Which crystal should we pick? The candidates are 9 crystals that contain palladium. The goal is a degree of spin polarisation near the Fermi level of 55.05 %, within 2.00 %. We compute the degree of spin polarisation near the Fermi level of each candidate separately, with PBEsol in CP2K 2026.2.

From earlier calculations, we have the following values of mean nearest-neighbour distance.

| candidate | mean nearest-neighbour distance (Å) |
|---|---|
| FePd (P4/mmm) | 2.6544 |
| Fe3Pd (Cu3Au type) | 2.6043 |
| NiPd (P4/mmm) | 2.5988 |
| MnPd (CsCl type) | 2.6675 |
| MnFe2Ni2Pd (Cm) | 2.4853 |
| Ni2Pd (P-3m1) | 2.4867 |
| Mn2CoPd (P4/mmm) | 2.5310 |
| CoPd (R-3m) | 2.6154 |
| MnPd (P4/mmm) | 2.6759 |

We can use a trend seen in crystals that contain palladium. Those with a larger mean nearest-neighbour distance mostly have a lower degree of spin polarisation near the Fermi level.

Candidate one is CoPd, with a result of 73.11 %. Too high, so the next pick has a larger mean nearest-neighbour distance. That is MnPd (P4/mmm), at 2.6759 Å, and it comes out at 30.35 %. From a straight line through the last two results, we expect the target near a mean nearest-neighbour distance of 2.6410 Å. Among those left, FePd is nearest, with 2.6544 Å. There we get 53.91 %. That is our crystal. In total we made three runs.